The question was which pressure brings the lattice parameter a of B2PN (Amm2) to 6.932 Å, give or take 0.020 Å. I answered it with rVV10 runs in the unnamed code. We can only run it at 0, 1, 2 and 3 GPa.

The first run, at 0 GPa, gave 7.126 Å. The value so far is too high. We know that pressure usually shortens the lattice parameters. So I tried 1 GPa next. It gives 6.925 Å. This lies within the tolerance of the target. The search took two runs. Interpolating between runs, exactly 6.932 Å would be reached at about 0.97 GPa.